Among 10 crystals of two elements, we look for one that reaches a density of states at the Fermi level of 0.62 states/eV per atom, within 0.02 states/eV per atom, calculating each candidate with r2SCAN+rVV10 in the unnamed code.

The following table collects the volume per atom of the candidates, as earlier calculations give it.

| candidate | volume per atom (Å³) |
|---|---|
| AlRh (WC type) | 13.84 |
| Cd4N (Pm-3m) | 19.32 |
| InS (P6_3/mmc) | 26.43 |
| ZrC (rock salt) | 13.01 |
| InS (NiAs type) | 22.10 |
| NiCu (R-3m) | 10.72 |
| Ag2O (CdI2 type) | 13.92 |
| CuRh (WC type) | 12.76 |
| ZrC (NiAs type) | 12.97 |
| CoRh (WC type) | 12.44 |

Among crystals of two elements, a larger volume per atom mostly goes with a lower density of states at the Fermi level, as earlier results show. The search uses this to choose its candidates. A first calculation for Cd4N yields 0.43 states/eV per atom. The value falls short, so the search moves to a smaller volume per atom. Ag2O, at 13.92 Å³, returns 0.62 states/eV per atom. This crystal is therefore the one the search looks for.